The question is which of 16 crystals that contain iron has a Debye temperature of 632.3 K within 10.0 K. To answer it, we calculate the Debye temperature with MACE-MPA-0 in MACE 0.3.16, taking the candidates one by one. From earlier calculations we already know the mean nearest-neighbour distance of each candidate, as listed in the following table.

| candidate | mean nearest-neighbour distance (Å) |
|---|---|
| TiFeO3 (R32) | 2.007 |
| Mn2CdFe4Ge (R-3m) | 2.431 |
| FeNiB (Ima2) | 2.131 |
| MnFe2Ni3 (P2/m) | 2.520 |
| Fe3Pd (Immm) | 2.510 |
| VFeB (P-62m) | 2.147 |
| Ga2FeTe4 (P-42m) | 2.643 |
| Fe3Ni3Sn2 (P-6m2) | 2.538 |
| MnFe3NiPt3 (P2/m) | 2.605 |
| La2AlFeO6 (Fm-3m) | 2.074 |
| FeNi4Cu2Pt (P4mm) | 2.522 |
| Al2Fe (I4/mmm) | 2.466 |
| FeCo3Pt4 (P-4m2) | 2.611 |
| CrFeCoNi (Pmm2) | 2.471 |
| Mn2FeCo3Ni6 (Pmm2) | 2.497 |
| FeCoPd (P3m1) | 2.512 |

For crystals that contain iron, earlier results suggest that the mean nearest-neighbour distance and the Debye temperature tend to move in opposite directions: a larger mean nearest-neighbour distance mostly comes with a lower Debye temperature. This helps us choose among the candidates.

Beginning with Fe3Pd, we find a Debye temperature of 381.0 K. As the last result is too low, we pick FeNiB, whose mean nearest-neighbour distance of 2.131 Å is smaller, and find 625.7 K. This crystal thus meets the target of 632.3 K within the tolerance, and the search is complete after two runs.